**Point defects in crystals that contain nitrogen: selection by defect formation energy**

Search among 11 point defects in crystals that contain nitrogen for a defect formation energy of 5.723 eV (tolerance 0.200 eV). Each candidate run separately, PET-OMat-S in UPET.

Known values of outward shift of the neighbours from previous calculations, per candidate:

| candidate | crystal structure | defect | mean outward shift of neighbours (Å) |
|---|---|---|---|
| Ge3Sn3N8 | P-6 | Ge-on-Sn antisite, cell of 28 atoms | -0.16 |
| ScIn3N4 | Pm-3m | Sc vacancy, cell of 31 atoms | 0.16 |
| AlGa3In2N6 | P3m1 | N vacancy (site 1 of 6), cell of 47 atoms | -0.01 |
| Ti3CN2 | P-3m1 | N vacancy, cell of 23 atoms | 0.06 |
| Mg3PN | Pnma | P-on-N antisite, cell of 40 atoms | 0.22 |
| ScGaInN3 | P3m1 | N vacancy (next to 3 In and 3 Sc), cell of 23 atoms | 0.00 |
| Si2Ge3SnN8 | R3m | N vacancy (next to 2 Ge and 2 Si), cell of 27 atoms | 0.05 |
| Si2GeN4 | Cc | N vacancy (site 4 of 4), cell of 27 atoms | -0.04 |
| Al3Ga5N8 | P3m1 | Ga vacancy (site 5 of 5), cell of 47 atoms | 0.20 |
| AlIn2N3 | Cmc2_1 | Al vacancy, cell of 23 atoms | 0.32 |
| HfTiNb2N4 | Pmm2 | N vacancy (next to 2 Hf, 2 Nb and 2 Ti), cell of 31 atoms | 0.02 |

Guide for the search: in earlier results for point defects in crystals that contain nitrogen, defect formation energy mostly rises with outward shift of the neighbours, a larger outward shift of the neighbours going with a higher defect formation energy.

Began with the Ge-on-Sn antisite in Ge3Sn3N8, which gives -0.797 eV.

To bring the result up, the Sc vacancy in ScIn3N4 is calculated next, with a larger outward shift of the neighbours of 0.16 Å. It gives 7.998 eV.

Linear estimate: outward shift of the neighbours about 0.08 Å. Closest remaining candidate the N vacancy in Ti3CN2 (0.06 Å): 2.747 eV.

End of search, no crystal found. Bounds on outward shift of the neighbours implied by the results and the guiding rule: 0.06 Å to 0.16 Å. No untried candidate lies inside these bounds. Closest: the Sc vacancy in ScIn3N4 (7.998 eV).